Which of 8 crystals that contain indium reaches a bulk modulus of 77.0 GPa, within 4.0 GPa? PET-OMAD-S calculations in UPET test one candidate at a time. The mean nearest-neighbour distance of every candidate is known from earlier calculations and listed below.

| candidate | structure | mean nearest-neighbour distance (Å) |
|---|---|---|
| GaInN2 | I-42d | 2.01 |
| Ga5InP6 | P3m1 | 2.37 |
| Y3InC | Pm-3m | 2.63 |
| In8As4PN3 | R3m | 2.34 |
| AlGaInAs3 | Fdd2 | 2.48 |
| Ga2In3P5 | I-4m2 | 2.44 |
| Sc7InN8 | C2/m | 2.21 |
| AlIn2SbAs2 | Cm | 2.56 |

Since a larger mean nearest-neighbour distance has mostly meant a lower bulk modulus for crystals that contain indium in earlier results, the next candidate is picked by its mean nearest-neighbour distance.

Sc7InN8 comes first. Its bulk modulus is 196.8 GPa. This is too high. The next candidate should have a larger mean nearest-neighbour distance. Y3InC, at 2.63 Å, gives 78.7 GPa. The result meets the target of 77.0 GPa, which ends the search with this crystal.